# Looking for the biaxial strain in the (001) plane that gives Zr3HfO8 (Amm2) the wanted band gap

Goal for Zr3HfO8 (Amm2): find the biaxial strain in the (001) plane at which its band gap reaches 4.373 eV, within 0.010 eV. We calculate this with PBE in GPAW. The available settings are limited to -3, -2, -1 and 0 %, and the answer must be sought among these.

At -1 % the first run comes out at 4.234 eV. Below target. A second run at -3 % should show the direction. It gives 4.379 eV. This falls within the tolerance of the target, and the search ends after two runs. Interpolated between runs, exactly 4.373 eV would come at roughly -2.92 %.